## Matching a required band gap within crystals of space group P-43m that contain selenium

Among 10 crystals of space group P-43m that contain selenium, the aim is a band gap of 3.5 eV (tolerance 0.1 eV). Candidates are calculated one by one using LDA in GPAW 26.7.0. The crystal structures were relaxed beforehand with PBEsol.

For all candidates, the mean atomic mass is available beforehand:

```json
[
  {"candidate": "NbAu3Se4", "mean atomic mass (u)": 124.96},
  {"candidate": "Be4Te3Se", "mean atomic mass (u)": 62.23},
  {"candidate": "Cd4SeS3", "mean atomic mass (u)": 78.10},
  {"candidate": "Zn3CdSe4", "mean atomic mass (u)": 78.05},
  {"candidate": "Zn4SeS3", "mean atomic mass (u)": 54.58},
  {"candidate": "Be4TeSe3", "mean atomic mass (u)": 50.07},
  {"candidate": "Zn4Se3S", "mean atomic mass (u)": 66.31},
  {"candidate": "VCu3Se4", "mean atomic mass (u)": 69.68},
  {"candidate": "Na2Cd3Se4", "mean atomic mass (u)": 77.68},
  {"candidate": "NbAg3Se4", "mean atomic mass (u)": 91.55}
]
```

Prior data on crystals of space group P-43m that contain selenium link a higher mean atomic mass with a smaller band gap in most cases. This relation directs the search.

1. First, Be4Te3Se is calculated, yielding 2.9 eV.
2. The value is too low. Next comes Be4TeSe3, with a lower mean atomic mass of 50.07 u, giving 3.6 eV.

This is the crystal sought, and the search ends after two runs.